For Fe (bcc), which strain along [110] under uniaxial stress gives a mean nearest-neighbour distance of 2.4102 Å, within 0.0007 Å? We answer this with calculations in Quantum ESPRESSO, using PBEsol. Runs are possible at 0, +0.75, +1.5 and +2.25 % and at no other settings.

The search starts at 0 %. The result there is 2.4197 Å.

With the first setting already at the limit of the range and its result too high, every remaining candidate lies on one side. Next in line is +1.5 %, with a result of 2.4100 Å. The result falls within the tolerance, so no further runs are needed. In all, two runs were made.